Search for SiO2 (P4_12_12): at what share of Si replaced by Ge is the band gap equal to 5.03 eV, within 0.10 eV? Each run is a revPBE calculation in SIESTA. Before these calculations, all structures had been relaxed with r2SCAN. Runs are available only at 0, 25, 50, 75 and 100 %.

First run: 0 %, giving 5.99 eV. Since the first value was too high and came from an end setting, the search can only move one way. It moves to 50 %, which gives 4.58 eV. The last two runs, joined by a straight line, point to about 34 %. The closest available setting is 25 %, which gives 5.04 eV. This meets the target of 5.03 eV. No further runs.

The runs above are collected in the following table, oldest first.

| share replaced (%) | band gap (eV) |
|---|---|
| 0 | 5.99 |
| 50 | 4.58 |
| 25 | 5.04 |